At which strain along [100] under uniaxial stress does the uniaxial stress of PdPt3Si4 (Pm) come to −1.3 GPa, within 0.3 GPa? This was determined from PBEsol calculations in VASP 6.6.1. Only the settings -1.5, -0.75, +0.75 and +1.5 % are accessible in the present set of runs.

At −1.5 %, the initial calculation yields −3.1 GPa.

At this stage the result was too low. It is known that more stretching needs more tensile stress, so −0.75 % was chosen next, giving −1.4 GPa.

No further settings were tried, as this value falls within the tolerance. The search thus required two runs.